**Tuning the density of Ba2ZrTiO6 (P4/mmm) by biaxial strain in the (100) plane**

Target: a density of 6.323 g/cm³ for Ba2ZrTiO6 (P4/mmm), within 0.010 g/cm³. I vary the biaxial strain in the (100) plane and calculate with PBEsol, using Quantum ESPRESSO. Only -2.4, -1.6, -0.8 and 0 % can be computed, so I stay with those.

The first run, at -0.8 %, gives 6.290 g/cm³.

The value so far is too low. Since stretching a crystal usually lowers its density, I moved to -1.6 %, which gave 6.359 g/cm³.

No setting meets the tolerance. The target lies between the results of -1.6 % and -0.8 %, but neither is close enough. The closer one is -0.8 %, with 6.290 g/cm³. A straight line between the two results reaches 6.323 g/cm³ at about -1.18 %.